Tuning the mean nearest-neighbour distance of TaC (rock salt) by strain along [111] under uniaxial stress

Goal: a mean nearest-neighbour distance of 2.222 Å (within 0.001 Å) for TaC (rock salt), reached by changing the strain along [111] under uniaxial stress. Calculations were done with PBEsol in GPAW 26.7.0. Calculations could be set up at -3, -2, -1 and 0 % and at no other settings.

Starting at -2 %, we obtained 2.216 Å. Because stretching a crystal usually moves its atoms apart and the last result was too low, the next setting followed directly: -1 %. Its run gave 2.219 Å.

From a linear estimate through the last two runs, the target lay at about 0.0 %. We ran the nearest available setting, 0 %, and got 2.222 Å. It lay within the tolerance, and the search stopped there.